# Search for a prescribed net spin moment per atom among crystals of space group P-3m1

Using FLEUR with PBEsol, we screen 10 crystals of space group P-3m1 one by one for a net spin moment per atom of 2.045 μB within 0.070 μB. Each candidate's density of states near the Fermi level, taken from earlier calculations, is listed in the table.

```
candidate   DOS within 0.2 eV of the Fermi level (states/eV per atom)
Fe3Co2Ni                                                         1.23
Ba2TiMoS6                                                        0.45
Co2Cu                                                            0.74
Fe2Pd                                                            1.08
SrMn2Sb2                                                         1.20
Eu3SO2                                                           1.28
Fe3Co2Pt                                                         1.05
CrCuTe2                                                          0.31
Co3Cu                                                            0.76
Sr2TiMnTe6                                                       0.58
```

Earlier results show that crystals of space group P-3m1 with a higher density of states near the Fermi level mostly have a larger net spin moment per atom. The selection follows this trend.

The first candidate, Co3Cu, gives 1.162 μB. Since the value lies below the target, we turn to Fe2Pd, whose density of states near the Fermi level is higher at 1.08 states/eV per atom. It gives 1.930 μB. A linear estimate places the target near a density of states near the Fermi level of 1.13 states/eV per atom. The closest remaining candidate, SrMn2Sb2 at 1.20 states/eV per atom, yields 1.301 μB. Against the rule of thumb, the value for SrMn2Sb2 moved away from the target. The density of states near the Fermi level is therefore only a partial guide, and the search proceeds. To raise the result, the next candidate has a higher density of states near the Fermi level: Eu3SO2 at 1.28 states/eV per atom, yielding 3.452 μB. A straight line through the last two results puts the target at a density of states near the Fermi level of about 1.23 states/eV per atom. Of the remaining candidates, Fe3Co2Ni (1.23 states/eV per atom) comes nearest and gives 2.032 μB. This crystal meets the target of 2.045 μB, ending the search after five runs.